The question was at which pressure the lattice parameter c of GaInSbAs (Pmm2) reached 6.07 Å, within 0.01 Å. We answered it with PBE calculations in VASP. Runs were possible only at 0, 1.5, 3, 4.5 and 6 GPa.

The first run was at 0 GPa. It gave 6.23 Å. Pressure usually shortens the lattice parameters. The value so far was too high, so this fixed the side to search. We ran 3 GPa and obtained 6.11 Å.

From the last two runs, a straight line gave about 4.0 GPa. We took 4.5 GPa, the closest available. It gave 6.07 Å. The result was close enough to the target of 6.07 Å. The search ended after three runs.

For reference, every run is listed below in the order it was made.

```
pressure (GPa),c (Å)
0,6.23
3,6.11
4.5,6.07
```